To identify a crystal with a volume per atom of 35.777 Å³ (tolerance 1.000 Å³) among 16 crystals of two elements, candidates were calculated sequentially with CHGNet 0.3.0+D3(BJ) in the chgnet package. For all candidates the mean atomic mass is available in advance:

| candidate | mean atomic mass (u) |
|---|---|
| MgTe (rock salt) | 76 |
| LiCl (rock salt) | 21 |
| RhSi (P2_13) | 65 |
| NbN (I4_1md) | 53 |
| GeO2 (C2/c) | 35 |
| Al2O3 (C2/m) | 20 |
| CdI2 (P3m1) | 122 |
| BaCl2 (fluorite) | 69 |
| InS (P6_3/mmc) | 73 |
| As2S3 (Pnma) | 49 |
| GaP (zinc blende) | 50 |
| HfSe2 (CdI2 type) | 112 |
| CdS (zinc blende) | 72 |
| SnO2 (P6_3mc) | 50 |
| HgTe (zinc blende) | 164 |
| InS (R3m) | 73 |

Earlier results show that volumes per atom of crystals of two elements mostly rise with their mean atomic masses. The choice of candidates follows this. The search starts with InS (R3m), which gives 26.143 Å³. Since the value is below the target, HfSe2 is chosen next for its higher mean atomic mass of 112 u. It yields 23.880 Å³. The result for HfSe2 moved away from the target, contrary to the rule of thumb, so the mean atomic mass is not the only factor. The search continues. Since the value is below the target, HgTe is chosen next for its higher mean atomic mass of 164 u. It yields 35.085 Å³. The result matches the target, which identifies this crystal as the one sought and ends the search.